### Search for a specified surface energy among films with (11-20) faces

Calculations with PBEsol in VASP are used to search 15 films with (11-20) faces for a surface energy of 2.609 J/m², within 0.090 J/m². One candidate is calculated at a time. For each candidate, the mean nearest-neighbour distance is already known from previous calculations and is listed below.

| candidate | crystal structure | film | mean nearest-neighbour distance (Å) |
|---|---|---|---|
| BN(11-20) | wurtzite | 7.6 Å | 1.495 |
| GaIn4As5(11-20) | R3m | 6.4 Å | 2.575 |
| ZnGeAsP(11-20) | R3m | 5.9 Å | 2.315 |
| CrCdSe2(11-20) | R3m | 6.2 Å | 2.475 |
| GaInTe2(11-20) | R-3m | 4.2 Å | 2.791 |
| CrAgTe2(11-20) | P-3m1 | 8.3 Å | 2.667 |
| Al2CS(11-20) | R3m | 6.8 Å | 1.943 |
| InAg(11-20) | WC type | 9.5 Å | 2.807 |
| SiGe2Pb(11-20) | P3m1 | 4.2 Å | 2.439 |
| AlGaSbP(11-20) | R3m | 6.2 Å | 2.431 |
| ScInN2(11-20) | R-3m | 9.8 Å | 2.155 |
| CoW(11-20) | WC type | 4.0 Å | 2.442 |
| Al2NiCuPt(11-20) | P3m1 | 4.1 Å | 2.406 |
| Ga4InP5(11-20) | R3m | 5.9 Å | 2.354 |
| AlInSbN(11-20) | P3m1 | 7.8 Å | 2.106 |

Within films with (11-20) faces, earlier results show a lower surface energy for most of those with a larger mean nearest-neighbour distance. This serves as a guide in choosing among the candidates.

For Ga4InP5(11-20), the first candidate, the calculated surface energy is 0.841 J/m². Since the result falls short of the target, the next candidate should have a smaller mean nearest-neighbour distance. This is BN(11-20) (1.495 Å), which gives 2.555 J/m². This is the crystal that was sought, and the search ends.